The task is to find one of 10 crystals of space group R-3m whose band gap is 4.313 eV, within 0.100 eV. The band gap is obtained from calculations with PBEsol+D3(BJ) in SIESTA, made for a single candidate at a time.

Previous calculations have already established the formation energy of the candidates, and these values are listed here.

| candidate | formation energy (eV/atom) |
|---|---|
| Ca3P2O8 | -3.041 |
| LaAgF4 | -3.086 |
| BaMgC2O6 | -2.299 |
| LuOF | -4.021 |
| Ca3As2O8 | -2.317 |
| LaOF | -3.998 |
| BaCaC2O6 | -2.406 |
| RbLaF4 | -3.876 |
| BaZnC2O6 | -1.944 |
| BaCdC2O6 | -1.879 |

Earlier results for crystals of space group R-3m show that those with a higher formation energy mostly have a smaller band gap. This guides the choice among the candidates. We begin with Ca3P2O8, for which the calculation gives 5.547 eV. Since the result exceeds the target, we turn to a higher formation energy and take BaMgC2O6, with -2.299 eV/atom, which gives 3.934 eV. A straight line through the last two results puts the target at a formation energy of about -2.473 eV/atom. Of the candidates left, BaCaC2O6 comes nearest, with -2.406 eV/atom, and it gives 4.298 eV. With this value inside the tolerance, the crystal in question has been found.